Using PBE in Quantum ESPRESSO, candidates from 9 films with (010) faces that contain sulfur are calculated one after the other until one has an electron affinity within 0.04 eV of 3.95 eV.

Band gaps for each candidate, from earlier calculations:

```
candidate,crystal structure,film,band gap (eV)
Cd3TeSeS(010),Imm2,11.1 Å,1.037
CuAgS(010),Cmcm,3.4 Å,1.190
Pb6Se5S(010),C2/m,19.7 Å,0.354
Cd4Se3S(010),Cm,4.3 Å,2.153
SnPbTeS(010),Cm,8.8 Å,0.978
SnS(010),Pnma,10.1 Å,0.939
SnPb2SeS2(010),Cm,4.3 Å,1.450
Li2ScBiS4(010),C2/m,7.6 Å,2.440
Zn5Te2SeS2(010),Imm2,6.2 Å,1.357
```

Guiding the choice: in earlier results for films with (010) faces that contain sulfur, those with a larger band gap mostly had a smaller electron affinity.

The search starts with SnPbTeS(010), whose electron affinity comes out at 3.58 eV. Below target, so the next pick is Pb6Se5S(010), whose band gap, 0.354 eV, is smaller. Result: 4.19 eV. The result lies above the target, so the search moves to a larger band gap. SnS(010), at 0.939 eV, gives 4.17 eV. Ending the search at this point. The runs made so far, read together with the search rule, place the band gap of the wanted crystal between 0.939 eV and 0.978 eV. No candidate left untried has a band gap in that interval. The nearest we came was SnS(010)'s value of 4.17 eV.